This study searches for the pressure that brings the lattice parameter a of Li2Te (antifluorite) to 6.3997 Å, to within 0.0100 Å, using PET-OMat-S calculations in UPET 0.3.1. Runs can be performed at 0, 1.5, 3 and 4.5 GPa, and at no settings in between.

A first calculation at 0 GPa returns 6.5113 Å.
At this point the result is too high. It is known that pressure usually shortens the lattice parameters. This points the search toward 1.5 GPa, where the value is 6.4002 Å.
Since this falls within the tolerance, the search is finished.